# Search among crystals that contain tungsten for a target shear modulus

Which of 11 crystals that contain tungsten has a shear modulus of 246.1 GPa, within 7.0 GPa? Candidates are calculated one at a time with LDA in VASP.

We list the formation energy of the candidates in the table below. The values are taken from earlier calculations.

```
candidate  structure  formation energy (eV/atom)
AlNiWMo        F-43m                       -0.01
KW3            Fm-3m                        1.68
W3MoO12       P4/mmm                       -2.41
TiWO4          I-4m2                       -2.80
NbW2CN2        P-6m2                       -0.85
WMoSi4          C2/m                       -0.51
WSi2          P6_222                       -0.36
WSi2          I4/mmm                       -0.43
NiW           P4/mmm                        0.03
CrWMo2N4       P-3m1                       -0.79
TiTaW2Mo4     P4/mmm                       -0.15
```

Among crystals that contain tungsten, a higher formation energy mostly goes with a lower shear modulus. This is known from earlier results. We use it to choose the next candidate.

1. Candidate 1 is WSi2 (I4/mmm). Its shear modulus is 204.8 GPa.
2. Since the value is too low, NbW2CN2 is taken next for its lower formation energy of -0.85 eV/atom. The result is 259.2 GPa.
3. From a straight line through the last two results, the target lies at a formation energy of about -0.75 eV/atom. The next candidate is CrWMo2N4, with -0.79 eV/atom. Its result is 241.5 GPa.

The result agrees with the target of 246.1 GPa within the tolerance. This crystal is the one looked for.